We want to know at which biaxial strain in the (010) plane the volume per atom of TiBr2F2 (Cmmm) comes to 24.94 Å³, allowing 0.09 Å³ either way. PBE+D3(BJ) calculations in GPAW will tell us. Keep in mind that runs exist for -2, -1, 0, +1 and +2 % only.

Starting at 0 %, we obtain 24.46 Å³.

At this point the result is too low, and stretching a crystal usually gives it more volume. The search therefore continues with +1 %, which yields 24.89 Å³. This lies within the tolerance of the target, so no further runs are needed.